## The pressure that gives InFeAgPd (F-43m) a chosen Fermi velocity

The target is a Fermi velocity of 3.943 ×10⁵ m/s for InFeAgPd (F-43m), within 0.020 ×10⁵ m/s. The setting to vary is pressure. Each run uses PBEsol in Quantum ESPRESSO. The settings at which a calculation may be performed are restricted to 0, 2, 4 and 8 GPa.

At 0 GPa, the first run yields 4.076 ×10⁵ m/s. The first run used a setting at one end of the range. Its result was too high. Only settings on one side remain. The next run uses 2 GPa. It gives 4.017 ×10⁵ m/s. A linear estimate from the last two runs points to about 4.5 GPa. The run at 4 GPa is the nearest possible. Its value is 3.933 ×10⁵ m/s. This result is within the tolerance. In total the search used three runs.